We look for a density of 8.62 g/cm³, within 0.30 g/cm³, among 11 crystals of space group I4mm that contain molybdenum. The density is calculated with r2SCAN in VASP, one candidate at a time. For each candidate we already know the mean atomic mass. The table lists it.

| candidate | mean atomic mass (u) |
|---|---|
| WMoO5 | 51.40 |
| TiCu2AgMo | 75.76 |
| ZrHfMoN3 | 67.95 |
| V3W2MoSi3 | 77.86 |
| VMoO5 | 32.41 |
| Pd3W2MoSi3 | 96.35 |
| MoSiGe | 65.55 |
| Ca3HfMoO7 | 42.22 |
| ZrMoO5 | 38.17 |
| Nb3MoCN2 | 59.24 |
| ZrAlMoN3 | 42.70 |

Earlier results for crystals of space group I4mm that contain molybdenum link the two properties: a higher mean atomic mass mostly comes with a higher density. This holds for crystals of space group I4mm that contain molybdenum, and we use it to guide the choice.

1. We begin with V3W2MoSi3 and get 9.32 g/cm³.
2. The result is too high. We move to a lower mean atomic mass and take TiCu2AgMo (75.76 u). It gives 8.72 g/cm³.

The search is over after two runs: this crystal is the one we were looking for.